Which biaxial strain in the (001) plane brings the volume per atom of Al2Se2BrCl (Pmm2) to 23.28 Å³ within 0.07 Å³? PET-MAD-S 1.6+D3(BJ) runs in UPET decide it. The settings are limited to -2.4, -1.2, 0, +1.2 and +2.4 %.

Run 1, at 0 %, gives 22.52 Å³.
The result so far is too low, and stretching a crystal usually gives it more volume. +1.2 % is therefore next and gives 22.88 Å³.
A straight line through the last two runs reaches the target near +2.5 %. The nearest available setting is +2.4 %, which gives 23.27 Å³.
The target of 23.28 Å³ is met within tolerance, so the search stops here.